### Selection among films that contain aluminium by ionisation energy

This memo records a search among 11 films that contain aluminium for an ionisation energy of 5.57 eV within 0.06 eV, calculating one candidate at a time with PBEsol in Quantum ESPRESSO 7.5. Band gap for each candidate, from earlier calculations:

```json
[
  {"candidate": "LiAlO2(001)", "crystal structure": "P4_12_12", "film": "9.4 Å", "band gap (eV)": 3.8},
  {"candidate": "Al3Sb2As(010)", "crystal structure": "Imm2", "film": "12.7 Å", "band gap (eV)": 0.6},
  {"candidate": "Al3Ga2As5(11-20)", "crystal structure": "R3m", "film": "8.0 Å", "band gap (eV)": 1.0},
  {"candidate": "AlCuTe2(11-20)", "crystal structure": "P3m1", "film": "4.2 Å", "band gap (eV)": 1.7},
  {"candidate": "Al2In2As3P(010)", "crystal structure": "Cm", "film": "6.2 Å", "band gap (eV)": 0.4},
  {"candidate": "Y2ScAlO6(11-20)", "crystal structure": "–", "film": "8 Å, O at the surface", "band gap (eV)": 3.7},
  {"candidate": "AlGa2As2P(100)", "crystal structure": "I-4m2", "film": "4.0 Å", "band gap (eV)": 1.6},
  {"candidate": "Al4SbAs2P(11-20)", "crystal structure": "R3m", "film": "4.1 Å", "band gap (eV)": 1.8},
  {"candidate": "AlHO2(001)", "crystal structure": "Pa-3", "film": "4.8 Å", "band gap (eV)": 4.3},
  {"candidate": "AlGa4Sb2As3(11-20)", "crystal structure": "R3m", "film": "4.1 Å", "band gap (eV)": 1.4},
  {"candidate": "AlGaO3(001)", "crystal structure": "C2/m", "film": "11.1 Å", "band gap (eV)": 1.9}
]
```

For films that contain aluminium, earlier results show that those with a larger band gap mostly have a higher ionisation energy. The next candidate is chosen on this basis.

Starting with Y2ScAlO6(11-20), the calculated ionisation energy is 6.09 eV.

To bring the value down, a crystal with a smaller band gap is taken: Al4SbAs2P(11-20), at 1.8 eV. Its result is 5.59 eV.

This crystal meets the target of 5.57 eV within tolerance. The search ends after two runs.